Using UPET 0.3.1 at the PET-OMat-S level, we search for the strain along [100] under uniaxial stress at which the volume per atom of Sr3TiMoO7 (I4mm) equals 13.844 Å³ within 0.009 Å³. Calculations could be carried out only at -1.6, -0.8, 0, +0.8 and +1.6 %.

At 0 %, the first result is 13.754 Å³.

The current value is too low. As stretching a crystal usually gives it more volume, the appropriate next setting is +1.6 %, for which the calculation returned 13.841 Å³. This falls within the tolerance, and the search is accordingly concluded.